Crystals that contain gallium screened by band gap

We seek, among 11 crystals that contain gallium, one whose band gap is 1.772 eV within 0.100 eV, calculating the band gap of one candidate at a time with r2SCAN+rVV10 in VASP 6.6.1. Structural relaxation was done separately, with PBEsol. The mean atomic mass of each candidate is already known:

```
candidate  structure  mean atomic mass (u)
LiGaSe2        P-4m2                    59
GaBAsN          P3m1                    42
GaAlN2          R-3m                    31
Al2GaInO6         R3                    33
Ga5As3P2         R3m                    64
Ga4SbAs2P       Pmm2                    73
AlGa5As6        P3m1                    69
Al6GaInN8         Pm                    29
Ga2TeS          R-3m                    75
AlGa4As4P      I-4m2                    64
GaAlN2           R3m                    31
```

Trend for crystals that contain gallium from earlier results: higher mean atomic mass, mostly smaller band gap. The candidates are chosen accordingly.

Starting with AlGa4As4P, the band gap comes out as 1.425 eV. Below the target, so the choice moves to a lower mean atomic mass. LiGaSe2 (59 u) gives 1.761 eV. This crystal is the one sought, and the search ends.